What strain along [0001] under uniaxial stress gives ZrMoC2 (R-3m) the volume per atom we are after

To find the strain along [0001] under uniaxial stress at which ZrMoC2 (R-3m) has a volume per atom of 11.347 Å³ (within 0.010 Å³), I did a series of PBE runs with VASP 6.6.1. I should mention that I'm limited to -3.6, -2.4, -1.2 and 0 %, and runs at any other setting aren't possible.

Starting at 0 %, I obtained 11.549 Å³. Because stretching a crystal usually gives it more volume, a value that is too high tells you which side of the range to search. I therefore went to -2.4 % and got 11.411 Å³. Drawing a straight line through the last two results gives about -3.5 % for the target. The closest setting I could use was -3.6 %, and there the result was 11.344 Å³. That falls within the tolerance, so no further runs were needed.